Runs with r2SCAN in VASP 6.6.1 are used to locate the strain along [100] under uniaxial stress at which the mean nearest-neighbour distance of La2Mn2Se2O3 (I4/mmm) equals 2.3596 Å, within 0.0020 Å. Runs can be set up at -3, -2, -1 and 0 %. Intermediate settings are not possible.

At 0 % the first run gives 2.3661 Å. With the value too high, -1 % is taken next, since stretching a crystal usually moves its atoms apart. Obtained: 2.3546 Å. Search ended without a match. The results for -1 % and 0 %, which are neighbouring settings, lie on either side of 2.3596 Å, both outside tolerance. -1 % is closest at 2.3546 Å. Interpolated setting for the target: about -0.6 %.